# Finding the pressure that gives MgGe2PbN4 (Cm) a target change in volume per atom

The question is which pressure brings the change in volume per atom of MgGe2PbN4 (Cm) to -9.051 % within 0.300 %. I calculate this with PBE in Quantum ESPRESSO. Runs were possible only at 2.5, 5, 7.5 and 10 GPa, so the answer is limited to these settings.

The run at 2.5 GPa comes first and gives -2.688 %. At the extreme setting used first, the computed value is too high. The remaining settings lie on a single side, and 7.5 GPa is taken next. It gives -7.138 %.

A linear estimate gives about 9.6 GPa. The nearest setting to that is 10 GPa, where the result is -9.018 %. It meets the target of -9.051 % within the tolerance, so I made no further runs.